This entry determines the pressure at which the lattice parameter a of CoRh (P4/mmm) reaches 2.6483 Å, within 0.0020 Å, using PBE calculations in VASP 6.6.1. The data cover the settings 0, 3, 6 and 12 GPa and no others.

Starting at 0 GPa yields 2.6587 Å. It is known that pressure usually shortens the lattice parameters. With the current value too high, the next run uses 6 GPa and yields 2.6381 Å. The last two runs, joined by a straight line, point to roughly 3.0 GPa. 3 GPa is the closest setting available and yields 2.6481 Å. The search is complete after three runs, since the result lies within the tolerance.

All runs are collected in the following table, in the order carried out.

| pressure (GPa) | a (Å) |
|---|---|
| 0 | 2.6587 |
| 6 | 2.6381 |
| 3 | 2.6481 |